Finding the strain along [1-100] under uniaxial stress that gives TaPtSnS6 (P3m1) a chosen volume per atom

Our question is at what strain along [1-100] under uniaxial stress the volume per atom of TaPtSnS6 (P3m1) reaches 20.304 Å³, allowing a tolerance of 0.010 Å³. To answer it, we run calculations with rev-vdW-DF2 in VASP 6.6.1. Only -3, -2, -1 and 0 % are available as settings for the runs, and any answer must be chosen from among them.

We begin with a first run at 0 %, which gives 20.384 Å³.

Because the current value is too high, we need to push it the other way. Here a basic physical fact helps: stretching a crystal usually gives it more volume. Following it, we choose -2 % and obtain 20.233 Å³.

The last two runs define a straight line that crosses the target at around -1.1 %. At -1 %, the closest setting to that, the result is 20.310 Å³.

This is close enough to 20.304 Å³ to count as a match, so no further runs are needed. In total we made three runs.